### What share of N replaced by S gives WMoN2 (Pmm2) the wanted lattice parameter b

I search for the share of N replaced by S that gives WMoN2 (Pmm2) a lattice parameter b of 2.9249 Å (tolerance 0.0050 Å), calculating with PBE in VASP. Runs are possible at 0, 6.25, 12.5 and 25 % only, so I have to work with those points.

Starting point: 0 %, giving 2.8806 Å. The first run already sat at an end of the available settings and gave a value that is too low. Only one direction is left to try. I took 6.25 %, which gives 2.8981 Å. A straight line through the last two runs reaches the target at about 15.8 %. The nearest available setting is 12.5 %, which gives 2.9241 Å. That is within the tolerance. At 12.5 % the value is 2.9241 Å, reached after three runs.